The task is to find, among 12 crystals that contain fluorine, one whose band gap is 2.891 eV to within 0.300 eV. Each candidate is calculated in turn with PBE in VASP. For each candidate, the formation energy is known from previous calculations. We list these values first.

| candidate | formation energy (eV/atom) |
|---|---|
| BaZnAsF (P4/nmm) | -1.907 |
| CdPbF4 (P4/mmm) | -2.271 |
| BaLiGaF6 (P-31m) | -2.852 |
| YSc2F9 (P-3m1) | -4.022 |
| CsKF2 (P4/mmm) | -2.634 |
| Ti2Ni2As3F3 (R3) | -1.204 |
| Cs2HfF6 (P-3m1) | -3.486 |
| KNaPdF4 (Fmm2) | -2.017 |
| BaPtF6 (R-3) | -2.395 |
| Li4PdPtF12 (R-3m) | -1.924 |
| LiAgF3 (R3c) | -1.827 |
| CsTlBrF (P4mm) | -1.774 |

The search is guided by a trend seen in earlier results for crystals that contain fluorine, where a higher formation energy mostly goes with a smaller band gap.

We start with LiAgF3. Its band gap is 0.000 eV. We fell short, so next comes CsKF2, whose formation energy of -2.634 eV/atom is lower. Its result is 4.970 eV. A straight line through the last two results puts the target at a formation energy of about -2.296 eV/atom. Of the candidates left, CdPbF4 comes nearest, with -2.271 eV/atom, and it gives 2.926 eV. This crystal is the one we were looking for, since its result lies within the tolerance of the target.